### The formation energy of crystals that contain zirconium: a search for a given value

To identify which of 12 crystals that contain zirconium reaches a formation energy of -0.826 eV/atom within 0.030 eV/atom, the formation energy is calculated candidate by candidate with PBE+D3(BJ) as implemented in GPAW 26.7.0. The mean nearest-neighbour distance of each candidate, known from earlier calculations, is listed in the following table.

| candidate | structure | mean nearest-neighbour distance (Å) |
|---|---|---|
| ZrSn2S6 | P-3m1 | 2.57 |
| ZrHfSnSe6 | Cm | 2.66 |
| Zr2HfSeS5 | P3m1 | 2.56 |
| ZrNb4TeSe9 | P3m1 | 2.62 |
| ZrTiAs2Br2 | P2/m | 2.59 |
| Zr2Hf2SnS10 | P-3m1 | 2.55 |
| ZrHfTiSe6 | P3m1 | 2.63 |
| ZrSeS | P2_1/m | 2.59 |
| ZrTi3N4Cl4 | Cmm2 | 2.16 |
| Zr2HfTiTe8 | P2/m | 2.83 |
| ZrGePb2O6 | Pmm2 | 2.01 |
| ZrMoTe2Se2 | Cm | 2.65 |

In earlier results for crystals that contain zirconium, crystals with a larger mean nearest-neighbour distance were mostly found to have a higher formation energy, and this was taken into account in choosing the next candidate.

Calculation of Zr2HfSeS5 as the first candidate yields -1.636 eV/atom.

To raise the result, a crystal with a larger mean nearest-neighbour distance is selected: Zr2HfTiTe8 (2.83 Å). Its calculation yields -0.820 eV/atom.

The target of -0.826 eV/atom is reached within the tolerance, and the search was completed after two runs with this crystal.